There are 12 crystals of three elements to choose from. The target is a volume per atom of 27.42 Å³, with a tolerance of 0.60 Å³. The candidates are calculated one after another with PET-OMAD-S in UPET.

The mean atomic mass is already known for every candidate. It is listed in the table below.

```
candidate,mean atomic mass (u)
NaSbO3 (R-3),38.55
Ba3PbF8 (Pm-3m),64.26
Si2Ge3Sn (P3m1),65.46
SiGe6Sn3 (R3m),82.00
InBiSe (P3m1),134.26
Mo3Si5C8 (P3m1),32.77
MgCN2 (I-42d),16.08
LaSc3P4 (Pm-3m),49.71
CrW2O9 (Cmmm),46.97
LuRu2Si2 (I4/mmm),86.66
CaMoSe4 (I4_1/a),75.32
SrGeSb (R3),94.00
```

Among crystals of three elements, a higher mean atomic mass mostly goes with a larger volume per atom. This is known from earlier results. It helps us choose the next candidate.

The first candidate is MgCN2. Its volume per atom comes out as 13.81 Å³.

This result is too low. So the next candidate should have a higher mean atomic mass. I chose LuRu2Si2, with a mean atomic mass of 86.66 u. It gives 15.85 Å³.

Since the value is too low, the search moves to a higher mean atomic mass. The next candidate is InBiSe, with 134.26 u. It gives 27.23 Å³.

The target of 27.42 Å³ is met within the tolerance. The search over crystals took three runs.